## Search over biaxial strain in the (10-10) plane for a target volume per atom in Ta4Ru2C3N3 (P-62m)

Calculations with PBE in CP2K were run to find the biaxial strain in the (10-10) plane that brings the volume per atom of Ta4Ru2C3N3 (P-62m) to 10.558 Å³, within 0.040 Å³. Runs are restricted to -3, -1.5, 0, +1.5 and +3 %, and no intermediate settings can be computed.

At 0 %, the first run gives 10.790 Å³. It is known that stretching a crystal usually gives it more volume. As the current value is too high, the next setting is −3 %, and it gives 10.372 Å³. A straight line through the last two runs reaches the target at about −1.7 %. The nearest available setting is −1.5 %, which gives 10.575 Å³. With this, the search is complete after three runs.